We want to find the pressure that brings the minimum direct gap of GaAs (zinc blende) to 1.85 eV, give or take 0.04 eV, using HSE06@PBE in GPAW. Structural relaxation was done in a separate step with PBEsol, ahead of these calculations. Runs can be done at 0, 2, 4 and 6 GPa, but not at any setting in between or beyond.

The first run, at 0 GPa, gives 1.26 eV. The value from the first run, taken at one end of the settings, is too low. Settings on one side are all that is left to try. Next comes 2 GPa, giving 1.50 eV. A linear estimate from the last two runs points to about 4.9 GPa. We use 4 GPa, the nearest setting we can run, and obtain 1.72 eV. From a straight line through the two latest results, the target should be reached at about 5.2 GPa. Running at 6 GPa, the nearest option, gives 1.92 eV. None of the available settings works. The target of 1.85 eV falls between the results for the neighbours 4 GPa and 6 GPa, and both miss by more than the tolerance. Of the two, 6 GPa comes closest with 1.92 eV. A straight line between the results suggests about 5.3 GPa.